At which strain along [010] under uniaxial stress does Ba3HfTi2O9 (Pmm2) have a mean nearest-neighbour distance of 2.138 Å? A deviation of up to 0.001 Å is accepted. The search uses SevenNet-0 calculations run in SevenNet 0.13.0. The set of accessible settings is limited to -1.6, -0.8, 0, +0.8 and +1.6 %.

The search starts at 0 %. The result is 2.135 Å. The last result was too low. It follows from physics that stretching a crystal usually moves its atoms apart. The search accordingly proceeds to +1.6 %. The run gives 2.141 Å. A straight line through the last two runs reaches the target at about +0.80 %. The nearest available setting is +0.8 %. It gives 2.138 Å. The tolerance is met. The search concludes with three runs in total.